**Finding the biaxial strain in the (11-20) plane that gives Si4Ge5Sn (R3m) a chosen in-plane stress**

The aim is to find the biaxial strain in the (11-20) plane at which Si4Ge5Sn (R3m) has an in-plane stress of -1.3 GPa, within 0.3 GPa. The runs were made with PBE in VASP 6.6.1. The choice is limited to -2, -1, +1 and +2 %, since these are the only settings at which runs can be made.

A first run is made at +2 %. It gives 2.7 GPa. It is known that more stretching needs more tensile stress. As the value obtained so far is too high, the search moves to +1 %, and the result there is 1.4 GPa. Following a straight line through the last two runs, the target lies near -1.1 %. The next run uses -1 %, the nearest setting, and gives -1.5 GPa. The target, -1.3 GPa, is reached within the tolerance, so the search ends.